Target: a mean nearest-neighbour distance of 2.762 Å for Sn (I4_1/amd), with a tolerance of 0.030 Å. We vary the share of Sn replaced by Si and calculate each case with PBEsol in VASP 6.6.1. Only 0, 33.3, 66.7, 83.3 and 100 % are possible settings for a run here.

The first calculation is at 0 %, and it gives 3.005 Å. The first run used an end of the available range and gave a value above the target. Only settings on one side remain, so 66.7 % is run next. It gives 2.517 Å.

From the last two runs, a straight line gives about 33 %. Closest available is 33.3 %, which gives 2.773 Å. That is within the tolerance, so the search stops here.